**Which of the crystals of space group P-3m1 has the maximum zone-centre phonon frequency without LO shift we need**

I looked for one of 11 crystals of space group P-3m1 with a maximum zone-centre phonon frequency without LO shift of 129.04 cm⁻¹ within 20.00 cm⁻¹, calculating the candidates one by one with PET-OMat-S in UPET. Here are the mean nearest-neighbour distances of the candidates, as known from previous calculations:

| candidate | mean nearest-neighbour distance (Å) |
|---|---|
| NbMnSb2 | 2.717 |
| TiAlWC | 2.286 |
| ZnNiSb2 | 2.621 |
| CrGeTe2 | 2.913 |
| TiMoSe2 | 2.585 |
| GaAuTe2 | 2.929 |
| MgPb2Se2S | 2.896 |
| YGaN2 | 2.293 |
| BaSrSi4 | 2.709 |
| Y3Si2I | 2.921 |
| AlCu2Ag | 2.615 |

Earlier results for crystals of space group P-3m1 show that those with a larger mean nearest-neighbour distance mostly have a lower maximum zone-centre phonon frequency without LO shift, and I used that to guide the choice.

TiMoSe2 was calculated first and gave a maximum zone-centre phonon frequency without LO shift of 238.80 cm⁻¹. Since the result is above the target, I picked NbMnSb2, whose mean nearest-neighbour distance is larger, at 2.717 Å. It came out at 214.09 cm⁻¹. Being above the target, this pointed towards a larger mean nearest-neighbour distance, so I took CrGeTe2 next, with a mean nearest-neighbour distance of 2.913 Å, and got 167.33 cm⁻¹. Too high, so I moved to a crystal with a larger mean nearest-neighbour distance, namely GaAuTe2 (2.929 Å), which gave 124.06 cm⁻¹. This crystal fits the target, so no further candidates needed checking.